Using UPET 0.3.1 and PET-MAD-S 1.6, a series of runs was performed on Co3S4 (Fd-3m) to locate the biaxial strain in the (001) plane at which its density equals 5.07 g/cm³ within 0.01 g/cm³. Runs can be carried out at -2, -1, 0, +1 and +2 % and at no other settings.

A first calculation at 0 % gives a value of 5.14 g/cm³. The result up to this point is too high. Given that stretching a crystal usually lowers its density, the setting +2 % is taken next, and it gives 5.01 g/cm³.

A straight line through the last two runs reaches the target at about +1.1 %. The nearest available setting, +1 %, gives 5.07 g/cm³. As this lies within the tolerance around the target value, 5.07 g/cm³, the search stops here after three runs.